Which of the crystals of space group I4_1/a that contain oxygen meets the linear thermal expansion coefficient at 300 K requirement

Out of 14 crystals of space group I4_1/a that contain oxygen, one with a linear thermal expansion coefficient at 300 K of 43.4 ×10⁻⁶/K is wanted, within 0.5 ×10⁻⁶/K. The linear thermal expansion coefficient at 300 K of each candidate is calculated separately, with PET-OMAD-S in UPET 0.3.1.

The table below lists the bulk modulus of every candidate, taken from earlier calculations.

```
candidate  bulk modulus (GPa)
InAsO4                    151
BiPO4                     143
KTcO4                      22
WPbO4                      70
CaMoO4                     81
SrMoO4                     69
ZrGeO4                    218
ZrSiO4                    235
SnSiO4                    199
HfGeO4                    228
BiAsO4                    132
GeSnO4                    188
MoPbO4                     70
HfSiO4                    247
```

In earlier results for crystals of space group I4_1/a that contain oxygen, the bulk modulus and the linear thermal expansion coefficient at 300 K mostly move in opposite directions, so that a higher bulk modulus tends to mean a smaller linear thermal expansion coefficient at 300 K. The candidates are picked with this in mind.

1. A first calculation for HfGeO4 gives a linear thermal expansion coefficient at 300 K of 4.9 ×10⁻⁶/K.
2. Since the value is too low, the next choice is KTcO4, with a lower bulk modulus of 22 GPa. The result is 43.1 ×10⁻⁶/K.

The result lies within the tolerance, which makes this the crystal the search set out to find.